This page records a search for the strain along [0001] under uniaxial stress that brings the density of AlBAs2 (R3m) to 4.285 g/cm³ (tolerance 0.006 g/cm³), using LDA in VASP. The only settings available for runs are -1.5, 0, +1.5 and +3 %.

Starting at 0 %, I get 4.369 g/cm³. The result so far is too high. Since stretching a crystal usually lowers its density, I moved to +3 %, which gives 4.289 g/cm³. This run meets the target. The answer is +3 %, giving 4.289 g/cm³.